At which biaxial strain in the (0001) plane does the density of Sn5Se4S (R-3m) come to 6.04 g/cm³, to within 0.01 g/cm³? Calculations with PBEsol in VASP are used to find out. Settings other than -1, -0.5, 0, +0.5 and +1 % cannot be run.

The first run, at 0 %, gives 6.07 g/cm³.

Stretching a crystal usually lowers its density, and the value so far is too high. The next run accordingly uses +0.5 % and yields 6.04 g/cm³.

This meets the target of 6.04 g/cm³ within the tolerance, and the search stops here.